Effect of pressure on the volume per atom of TiSnS4 (I-4m2)

The question is which pressure brings the volume per atom of TiSnS4 (I-4m2) to 22.554 Å³, within 0.100 Å³. It is answered with PBE in VASP. The data set covers 0, 1.5, 3 and 4.5 GPa and no other settings.

We start at 1.5 GPa. This gives 23.867 Å³. The last value was too high. It is known that pressure lowers the volume per atom. The next run therefore uses 4.5 GPa, and the result is 22.572 Å³. That is within the tolerance. In total the search took two runs.